### Locating a crystal of specified ionisation energy among single layers

The 10 single layers considered here are calculated one at a time with rSCAN in GPAW, until one gives an ionisation energy of 5.11 eV within 0.07 eV. Values of the band gap from earlier calculations are given for each candidate in the table below.

| candidate | band gap (eV) |
|---|---|
| BN | 5.2 |
| AlN | 3.4 |
| HfTeSe | 0.3 |
| MgI2 | 4.3 |
| MoTe2 | 1.1 |
| GaTe | 1.8 |
| Bi2Se3 | 1.1 |
| PbI2 | 2.9 |
| ZnH2O2 | 2.9 |
| CdF2 | 4.6 |

The choice is guided by earlier results for single layers, in which a larger band gap is mostly accompanied by a higher ionisation energy. Starting with CdF2, one obtains 9.14 eV. With the result above the target, MoTe2 follows, having a band gap of 1.1 eV, which is smaller. Its result is 5.12 eV. That result is within the tolerance, and this crystal is therefore the one sought.